Problem: find the strain along [0001] under uniaxial stress at which the band gap of GaInO3 (P6_3/mmc) reaches 1.44 eV within 0.01 eV. The band gap is calculated with PBEsol in VASP. Runs can be performed at -1.5, 0, +1.5 and +3 %, and at no other setting.

At −1.5 % the calculation yields 1.52 eV. An extreme setting was used first and gave a value above the target. The search is thus confined to the settings on the opposite side, of which 0 % is taken next. It yields 1.49 eV. The linear estimate based on the last two runs is +2.5 %. At +3 %, the nearest setting available, the result is 1.41 eV. Assuming a straight line through the last two results, the target lies near +1.9 %. The run is made at the closest available setting, +1.5 %, and gives 1.46 eV. Between the neighbouring settings +1.5 % and +3 % the result passes 1.44 eV, yet both results lie outside the tolerance. The best available setting is +1.5 %, giving 1.46 eV. A linear estimate puts the target at roughly +2.1 %.